Here I determine, with PBE+D3(BJ) calculations in VASP, the strain along [11-20] under uniaxial stress at which Ga2TeSe (P-6m2) has a mean nearest-neighbour distance of 2.509 Å within 0.001 Å. I could only run the calculations at -2.4, -1.6, -0.8 and 0 %.

Starting at 0 %, I get 2.512 Å.

Because stretching a crystal usually moves its atoms apart and the current value is too high, the next setting to try is -1.6 %. It gives 2.506 Å.

A linear estimate from the last two runs puts the target near -0.80 %, so I run at -0.8 %, the closest available setting. It gives 2.509 Å.

This result is within the tolerance, which ends the search after three runs.